# Finding the isotropic strain that gives Li2Se (antifluorite) a target band gap

For Li2Se (antifluorite), we look for the isotropic strain at which the band gap comes to 2.72 eV within 0.01 eV. All runs use PBEsol and are done in the unnamed code. Runs can be done at -3, -2.5, -2, -1.5, -0.5, 0, +1, +1.5, +2 and +3 %, but not at any setting in between or beyond.

At -2 %, the first result is 2.76 eV.

The value is above the target, but one run alone cannot tell us which way to move. A second run at -2.5 % gives 2.74 eV.

A linear estimate from the last two runs points to about -3.00 %. We use -3 %, the nearest setting we can run, and obtain 2.72 eV.

That meets the target of 2.72 eV. The search is complete after three runs.